Calculations with PBE, run in Quantum ESPRESSO, are used here to find the biaxial strain in the (001) plane that brings the in-plane stress of ScSi4Sn3 (Pm-3m) to -1.3 GPa within 0.2 GPa. The search is confined to -1.5, -0.75, +0.75 and +1.5 %, as these are the only settings at which runs can be made.

Starting at -1.5 %, the calculation gives -2.7 GPa.

The result so far is too low, and physics points the way: more stretching needs more tensile stress. Moving accordingly to -0.75 % gives -1.3 GPa.

With that, the target of -1.3 GPa is met within the tolerance after two runs.